We ask at which biaxial strain in the (001) plane the minimum direct gap of WMo2S6 (Cm) reaches 0.687 eV, within 0.040 eV. PBE+rVV10L calculations in VASP answer this. Structural relaxation was done separately, with PBE+D3(BJ). Calculations are available only at -1.5, 0, +1.5 and +3 %.

The first run, at +3 %, gives 0.447 eV. The search began at an end of the available settings. That result falls short of the target. The next candidate is 0 %, on the only side left. It yields 0.979 eV. The last two runs suggest, by a straight line, about +1.6 %. The closest setting we can use is +1.5 %. It yields 0.691 eV. The result lies within the tolerance. The search ends after three runs.